Finding the share of C replaced by N at which HfC (rock salt) reaches a target density

The question is which share of C replaced by N gives HfC (rock salt) a density of 13.26 g/cm³, with a tolerance of 0.06 g/cm³. PBEsol calculations in VASP settle it. Only the settings 0, 25, 50, 75 and 100 % are available for calculation, and no values in between can be run.

First, 75 %: the run gives 13.82 g/cm³. That lies above the target. To find the direction, a second run is made at 25 %, and it gives 13.23 g/cm³. This is within the tolerance. The search is complete after two runs. By interpolation between runs, the exact value 13.26 g/cm³ corresponds to about 27.5 %.